Task: find the biaxial strain in the (010) plane at which the minimum direct gap of Ge2N2O (Cmc2_1) reaches 3.01 eV, within 0.02 eV. Each run calculates the minimum direct gap with AM05 in VASP. The structures were relaxed beforehand with PBE. The available settings are -3, -2, -1 and 0 %. Runs at other settings are not possible.

At 0 %, the first calculation gives 2.67 eV. The first run was made at an end of the range, and its value falls short of the target. This leaves settings on one side only, and -1 %, run next, gives 2.81 eV. The linear estimate from the last two runs is about -2.4 %. The next run uses the nearest available setting, -2 %, and gives 2.93 eV. Drawing a straight line through the last two runs puts the target at about -2.7 %. The run at -3 %, nearest to it, gives 3.00 eV. This meets the target 3.01 eV within the tolerance. The search ends here, after four runs.